This study searches 12 crystals of space group P4/mcc that contain oxygen for a volume per atom of 11.149 Å³ within 0.090 Å³. Each candidate is evaluated in turn with MACE-MPA-0 as implemented in MACE 0.3.16.

The mean atomic mass, already known for every candidate, is listed below.

<table>
<tr><th>candidate</th><th>mean atomic mass (u)</th></tr>
<tr><td>Sr2ZrSnO6</td><td>48.12</td></tr>
<tr><td>NbO4</td><td>31.38</td></tr>
<tr><td>Sr2NbRuO6</td><td>46.52</td></tr>
<tr><td>Sr2ZrTiO6</td><td>41.03</td></tr>
<tr><td>Sr2TiRuO6</td><td>42.02</td></tr>
<tr><td>Sr2HfSnO6</td><td>56.84</td></tr>
<tr><td>La2AlGaO6</td><td>47.05</td></tr>
<tr><td>Sr2GaSbO6</td><td>46.27</td></tr>
<tr><td>NbRuPb2O6</td><td>70.44</td></tr>
<tr><td>Sr2TiSnO6</td><td>43.78</td></tr>
<tr><td>Sr2HfTaO6</td><td>63.07</td></tr>
<tr><td>Sr2HfRuO6</td><td>55.08</td></tr>
</table>

In the case of crystals of space group P4/mcc that contain oxygen, earlier work shows that a higher mean atomic mass is largely associated with a larger volume per atom, and the search is steered accordingly. For the first candidate, NbRuPb2O6, the calculated volume per atom is 13.278 Å³. Since the result lies above the target, the next candidate should have a lower mean atomic mass. The choice is Sr2TiSnO6 (43.78 u), giving 12.935 Å³. With the value too high, a lower mean atomic mass is sought, and NbO4 (31.38 u) is selected. It returns 11.133 Å³. The target is reproduced within the tolerance, and this crystal is accordingly selected.